Finding a target net spin moment per atom among crystals that contain tellurium

Among 15 crystals that contain tellurium, the search looks for one with a net spin moment per atom of 1.032 μB (within 0.060 μB). Each candidate is calculated separately with PBE in CP2K. The crystal structures had been relaxed with PBEsol before these calculations were made.

Previous calculations provide the density of states near the Fermi level of each candidate. They are summarised in the table below.

| candidate | structure | DOS within 0.2 eV of the Fermi level (states/eV per atom) |
|---|---|---|
| CrCdTe2 | R3m | 0.5 |
| Mn3Te2Se | Imm2 | 0.4 |
| Cr3Te4 | C2/m | 0.3 |
| Sr2CoTeO6 | I4/m | 0.5 |
| V2GeTe4 | I-4m2 | 0.6 |
| CrFeTe2 | P-3m1 | 0.5 |
| Mn2ZnTe3 | P-3m1 | 0.4 |
| SrFeTeO | Cmcm | 0.5 |
| Co2TeO | P3m1 | 0.6 |
| Li3VTe4 | Pm-3m | 0.9 |
| MnAg2GeTe4 | I-42m | 0.3 |
| CrCoTe2 | P-3m1 | 0.4 |
| CrNiTe2 | P-3m1 | 0.6 |
| Mn3HgTe3S | P3m1 | 0.3 |
| MnCrTeS | P3m1 | 0.5 |

Among crystals that contain tellurium, earlier results suggest that the net spin moment per atom mostly falls as the density of states near the Fermi level rises. The search uses this to choose the next candidate.

The search starts with V2GeTe4, whose net spin moment per atom turns out to be 0.572 μB.

Too low, so the next choice is CrCdTe2, whose density of states near the Fermi level is lower (0.5 states/eV per atom). The result is 1.000 μB.

This crystal meets the target of 1.032 μB, which ends the search.